## Matching a set mean nearest-neighbour distance for TiNbRu2 (P4/mmm) by varying the strain along [110] under uniaxial stress

To find the strain along [110] under uniaxial stress giving TiNbRu2 (P4/mmm) a mean nearest-neighbour distance of 2.648 Å (tolerance 0.002 Å), a series of r2SCAN calculations was carried out in VASP 6.6.1. The settings open to calculation are limited to -2.25, -1.5, -0.75 and 0 %.

The initial calculation, at 0 %, returns 2.672 Å. At this stage the result is too high. It is known that stretching a crystal usually moves its atoms apart, so the search moved to -1.5 %, which gave 2.649 Å. This lies within the tolerance, so the search ends here.